### Finding the biaxial strain in the (010) plane at which W3Mo2 (C2/m) reaches a given volume per atom

Our task is to locate the biaxial strain in the (010) plane that brings the volume per atom of W3Mo2 (C2/m) to 15.57 Å³, within 0.03 Å³, by means of PET-OMAD-S calculations in UPET. Runs may be carried out at -2, -1, 0, +1 and +2 %, and at no other settings.

The calculation at -2 %, our starting point, gives 15.25 Å³. We know from physics that stretching a crystal usually gives it more volume. With the present value too low, the appropriate next setting is -1 %, and the calculation there gives 15.41 Å³. A linear estimate from the last two results places the target near 0.0 %. We therefore run at 0 %, the nearest setting available, and obtain 15.56 Å³. This agrees with the target within the tolerance, and the search concludes.